Which pressure gives SiC (wurtzite) the wanted band gap

At which pressure does SiC (wurtzite) reach a band gap of 3.00 eV, to within 0.01 eV? This is settled by G0W0@PBE calculations run in ABINIT. Before these calculations, all crystal structures had been relaxed with PBEsol. Of all possible settings, only 0, 5, 10, 15 and 20 GPa can be used in a run.

The search starts at 0 GPa, which gives 3.09 eV. With the starting run at the edge of the range and its value too high, all remaining candidates lie on one side. Result for 5 GPa: 3.06 eV. The target should fall at about 15.0 GPa, going by a straight line through the last two runs. 15 GPa is the nearest available choice and gives 3.02 eV. Fitting a straight line to the last pair of runs points to about 20.0 GPa. At 20 GPa, the nearest setting on offer, the result is 2.99 eV. Close enough to 3.00 eV. Done after four runs.